Target minimum direct gap of CsAu (CsCl type): scan over pressure

The aim was to find the pressure at which the minimum direct gap of CsAu (CsCl type) reached 1.51 eV, within 0.03 eV. This was answered with HSE06@PBE calculations in GPAW. The structures used here came from an earlier relaxation with r2SCAN. The set of settings was fixed in advance at 0, 1, 2 and 4 GPa, so runs could be made at these values only.

The first run, at 1 GPa, gave 1.60 eV. The value was too high. With only one run, the direction was unknown, so a second run followed at 4 GPa, giving 1.19 eV. A straight line through the last two runs reached the target at about 1.7 GPa. The nearest setting available, 2 GPa, gave 1.45 eV. The search ended without a match. The settings 1 GPa and 2 GPa are neighbours, and their results bracketed 1.51 eV, yet both fell outside the tolerance. The nearest was 2 GPa, at 1.45 eV. Linear interpolation between them placed the target at about 1.6 GPa.